### Matching a wanted Debye temperature within crystals of space group P-6m2

Among 10 crystals of space group P-6m2, we seek one whose Debye temperature equals 416 K within 10 K, evaluating the candidates one after another with PBEsol in VASP.

The table below gives the mean nearest-neighbour distance of each candidate, taken from earlier calculations.

\begin{tabular}{lr}
\hline
candidate & mean nearest-neighbour distance (Å) \\
\hline
HfAlC2 & 2.139 \\
TiNb2N3 & 2.180 \\
KSr2AsI2 & 3.281 \\
CsSr2AsI2 & 3.346 \\
CdAgHCO3 & 1.617 \\
Co2CuAg & 2.521 \\
BaAuAs & 2.882 \\
Sn2SbI & 3.139 \\
RbSr2AsI2 & 3.319 \\
BaAgAs & 2.895 \\
\hline
\end{tabular}

Since earlier results for crystals of space group P-6m2 show a larger mean nearest-neighbour distance mostly accompanying a lower Debye temperature, the search among them relied on this tendency.

The search starts with BaAuAs, for which the Debye temperature is 216 K. The result is below the target, so HfAlC2, with a smaller mean nearest-neighbour distance of 2.139 Å, is calculated next and gives 419 K. The search thus ends with this crystal as the one that was sought.